Search over 12 crystals that contain zirconium. Target mean nearest-neighbour distance: 2.17 Å within 0.03 Å. Each candidate is a separate optB88-vdW calculation in VASP.

The mean atomic mass is already known for every candidate:

```
candidate,structure,mean atomic mass (u)
ZrAsBr,P3m1,82.02
ZrSe2,R-3m,83.06
ZrVC2,R-3m,41.55
Zr2PdSb3,P-4m2,109.02
ZrRu,CsCl type,96.15
ZrNb2C3,P-3m1,52.18
ZrTi3N4,P-6m2,36.36
ZrRh,CsCl type,97.07
LuYZrTa,Pmm2,134.01
ZrSe2,P4_2/nmc,83.06
ZrTiN2,P4/mmm,41.78
ZrTi2N3,I4/mmm,38.16
```

Earlier results for crystals that contain zirconium show a trend. Those with a higher mean atomic mass mostly have a larger mean nearest-neighbour distance. This guides the choice of the next candidate.

1. Candidate 1 is Zr2PdSb3. The calculated mean nearest-neighbour distance is 2.93 Å.
2. The value is too high, so the search moves to a lower mean atomic mass. ZrTi2N3 has 38.16 u, and its result is 2.11 Å.
3. Linear estimate from the last two results: mean atomic mass of about 43.34 u. Nearest remaining candidate: ZrTiN2, 41.78 u. Result: 2.22 Å.
4. That is too high. Next comes a crystal with a lower mean atomic mass: ZrVC2, at 41.55 u. It gives 2.19 Å.

This crystal fits. The search is complete after four runs.